The task in this entry is to find the strain along [0001] under uniaxial stress at which the uniaxial stress of HfB2 (P6/mmm) comes to 5.65 GPa, with a tolerance of 1.00 GPa. I use PBEsol in GPAW 26.7.0. For this question I am restricted to runs at -3, -1.5, +1.5 and +3 %.

At +3 % the result is 12.08 GPa. The value so far is too high. Since more stretching needs more tensile stress, I move to -1.5 %, which gives -6.48 GPa. The linear estimate through the last two points is +1.4 %. Taking the nearest available setting, +1.5 %, I obtain 6.17 GPa. The result falls inside the tolerance, and I stop the search at this point.